Here the question is at which share of P replaced by Sb the lattice parameter c of B2PN (P3m1) comes to 5.24 Å (within 0.03 Å). Calculations with PBE in VASP provide the answer. Runs are available at 0, 33.3, 66.7 and 100 % and at no other settings.

The first run, at 0 %, gives 4.87 Å. Because the first run was already at a limit of the range and came out too low, the remaining choices all fall on one side. 33.3 % was next in line and produced 5.04 Å.

Following a straight line through the two most recent runs, we expect the target around 72 %. At 66.7 %, the nearest available setting, we obtain 5.23 Å. This is within the tolerance of the target value, so the search ends here after three runs.